Locating the biaxial strain in the (0001) plane at which Li2Zn2AsP (R3m) attains a target density

Objective: the biaxial strain in the (0001) plane at which Li2Zn2AsP (R3m) has a density of 3.985 g/cm³, to within 0.010 g/cm³. Method: PBE as implemented in VASP 6.6.1. Calculations are available only at the following settings: 0, +1.2, +2.4 and +3.6 %.

The search starts at 0 %, giving 4.133 g/cm³.

It is known that stretching a crystal usually lowers its density. As the value so far is too high, the search moves to +2.4 %, which gives 3.980 g/cm³. This meets the target of 3.985 g/cm³ within tolerance, and the search stops.